### Screening films with (101) faces that contain cobalt by surface energy

We search among 13 films with (101) faces that contain cobalt for one with a surface energy of 2.701 J/m² within 0.070 J/m², computing one candidate at a time with PBE in VASP. The following table gives the mean nearest-neighbour distance of the candidates, as obtained in earlier calculations.

| candidate | crystal structure | film | mean nearest-neighbour distance (Å) |
|---|---|---|---|
| SrCo2As2(101) | I4/mmm | 11.1 Å | 2.4572 |
| CoIrSi4(101) | P4/mmm | 9.6 Å | 2.3291 |
| CoNiSi4(101) | P4/mmm | 12.4 Å | 2.3049 |
| EuCo2Si2(101) | I4/mmm | 3.6 Å | 2.3533 |
| CoSn2(101) | I4/mcm | 10.4 Å | 2.6381 |
| Co2B(101) | I4/mcm | 4.8 Å | 2.0579 |
| Ta2Co(101) | I4/mcm | 3.9 Å | 2.3817 |
| Sc2Co(101) | I4/mcm | 10.5 Å | 2.5711 |
| LaCo2Ge2(101) | I4/mmm | 11.4 Å | 2.4378 |
| YCo2B2(101) | I4/mmm | 6.6 Å | 2.1067 |
| CoPt(101) | P4/mmm | 8.7 Å | 2.5669 |
| CaCo2As2(101) | I4/mmm | 11.2 Å | 2.4165 |
| BaCo2As2(101) | I4/mmm | 11.4 Å | 2.4760 |

Among films with (101) faces that contain cobalt, a larger mean nearest-neighbour distance has mostly gone together with a lower surface energy in earlier results, and the search makes use of this.

Candidate one is EuCo2Si2(101), which yields 1.798 J/m².

The result lies below the target. We move to a smaller mean nearest-neighbour distance and choose YCo2B2(101) (2.1067 Å), which yields 2.424 J/m².

This is too low, so we take a crystal with a smaller mean nearest-neighbour distance next: Co2B(101), whose mean nearest-neighbour distance is 2.0579 Å. It gives 2.664 J/m².

The result lies within the tolerance. We take this crystal as the answer and end the search.